The question here is at which biaxial strain in the (100) plane the mean nearest-neighbour distance of Sc4AlGaN6 (P4/nmm) comes to 2.1514 Å, to within 0.0030 Å. Calculations with PBEsol in VASP are used to find it. The settings open to us are limited to -1.5, -0.75, 0, +0.75 and +1.5 %, so only these can be considered.

We start with −1.5 % and obtain 2.0934 Å.

The result is too low. Physics helps with the next choice here: stretching a crystal usually moves its atoms apart. Following this, we move to −0.75 %, which gives 2.1083 Å.

Fitting a straight line to the last two points, we expect the target at roughly +1.42 %. The closest available choice, +1.5 %, yields 2.1516 Å.

This is within the tolerance, so the search ends here.